**Volume per atom of WMoSi2Ge2 (Cm) as a function of biaxial strain in the (010) plane**

Below, the biaxial strain in the (010) plane is varied for WMoSi2Ge2 (Cm) until its volume per atom lies within 0.04 Å³ of 14.76 Å³. The calculations were done in VASP with r2SCAN. Results can be looked up for the settings -1.2, 0, +1.2 and +2.4 %, but not for any intermediate setting.

A first calculation at 0 % yields 14.22 Å³.

At this point the result is too low. It is known that stretching a crystal usually gives it more volume. The search therefore continues with +1.2 %, and the value becomes 14.48 Å³.

A linear estimate from the last two runs puts the target near +2.5 %. We use the closest available setting, +2.4 %, and get 14.74 Å³.

That is close enough to the target of 14.76 Å³, and the search ends after three runs.